Tuning the elastic constant C33 of BAsO4 (I-4) by pressure

This search determines the pressure that gives BAsO4 (I-4) an elastic constant C33 of 112 GPa within 3 GPa. Each run is a PBEsol calculation in Quantum ESPRESSO. The available settings are limited to 0, 3, 6 and 9 GPa.

The initial run is at 0 GPa. It gives 106 GPa. Starting from an extreme setting gave a value that is too low. That leaves settings on one side only, and the next run, with 6 GPa, gives 134 GPa. The next run is placed at 3 GPa, between 0 GPa and 6 GPa, whose results enclose the target. It gives 119 GPa. The results for 0 GPa and 3 GPa enclose 112 GPa, yet both fall outside the tolerance, and these two settings are neighbours. The best available result is therefore 106 GPa, from 0 GPa. On a straight line between the two, the target is reached at about 1.4 GPa.

The following table gives every run described above, in chronological order.

```
pressure (GPa)  C33 (GPa)
0                     106
6                     134
3                     119
```